The lattice parameter c of TaAl2Ni (I4/mmm) should reach 7.766 Å within 0.007 Å. The pressure is varied to find the point. Method: optB88-vdW, program: SIESTA. The choice is limited to 0, 1.5, 3, 4.5 and 6 GPa. Runs at other settings are not possible.

At 0 GPa, the first calculation gives 7.902 Å. Current value: too high. Since pressure usually shortens the lattice parameters, the search moves toward 3 GPa. The run at 3 GPa gives 7.830 Å. A straight line through the last two runs reaches the target at about 5.7 GPa. The nearest available setting is 6 GPa. It gives 7.765 Å. The value is within the tolerance. The target was 7.766 Å. Runs made: three runs.